The aim is a mean nearest-neighbour distance of 2.46 Å (within 0.03 Å) among 15 crystals of three elements. r2SCAN calculations in the unnamed code treat one candidate at a time.

Each candidate's mean atomic mass, available beforehand, is tabulated below.

```
candidate          mean atomic mass (u)
MgZnO2 (C2/m)                     30.42
Zn3SeS2 (P-3m1)                   56.54
TiNb2Ru3 (P4/mmm)                 89.48
In2AuSb3 (P-3m1)                 131.98
Tl3AsSe3 (R3m)                   132.14
MgGeSb2 (Pna2_1)                  85.11
AlGa2As3 (I-4m2)                  65.20
ZrSn3Se8 (R-3m)                   89.93
AlIn3Sb4 (P3m1)                  107.31
Ag5AuSn2 (Pmm2)                  121.72
KYS2 (R-3m)                       48.03
RbBF4 (Cmcm)                      28.71
TiV4Si3 (I4/mcm)                  41.99
AlAuS2 (P6_3/mmc)                 72.02
CoRuMo2 (P4/mmm)                  87.98
```

Guided by earlier results for crystals of three elements, in which a higher mean atomic mass mostly accompanies a larger mean nearest-neighbour distance, the search picks candidates accordingly.

Starting with KYS2 yields 2.87 Å. A lower mean atomic mass is needed, and RbBF4 (28.71 u) is calculated next, returning 1.64 Å. Following a straight line through the last two results points to a mean atomic mass of roughly 41.59 u. The nearest candidate, TiV4Si3 with 41.99 u, gives 2.45 Å. This crystal is the one sought, and the search ends after three runs.